The minimum direct gap of crystals that contain nitrogen: a screening for a specified value

The question is which of 10 crystals that contain nitrogen has a minimum direct gap of 4.521 eV, within 0.200 eV. The minimum direct gap is calculated for one candidate at a time with G0W0@PBEsol in VASP. Prior to these calculations, the structures had been relaxed with r2SCAN.

The table below gives the known mean atomic mass of every candidate.

```
candidate	mean atomic mass (u)
ScAl2InN4 (P2/m)	33.72
GaBN2 (P-4m2)	27.14
MgCN2 (R-3m)	16.08
YScIn2N4 (Cm)	52.44
Al5GaN6 (P4/mmm)	24.06
YScInN3 (I4mm)	48.45
TiPN3 (Amm2)	24.17
Sc5GaN6 (P-6m2)	31.55
KNO3 (R3m)	20.22
Sc3AlN4 (Pmmm)	27.23
```

Earlier results show a trend for crystals that contain nitrogen: those with a higher mean atomic mass mostly have a smaller minimum direct gap. Candidates are chosen with this in mind. The first crystal taken up is Al5GaN6, and its minimum direct gap is found to be 4.887 eV. As the value is too high, a candidate with a higher mean atomic mass is selected, namely GaBN2, with 27.14 u. Its result is 4.873 eV. The result lies above the target. Moving to a higher mean atomic mass, the next candidate is Sc3AlN4 (27.23 u), which gives 1.258 eV. After three runs, the search ends without a crystal at the target of 4.521 eV. The results obtained and the search rule place the expected mean atomic mass between 27.14 u and 27.23 u, but no candidate that remains untested lies in that range. The nearest value was recorded for GaBN2, at 4.873 eV.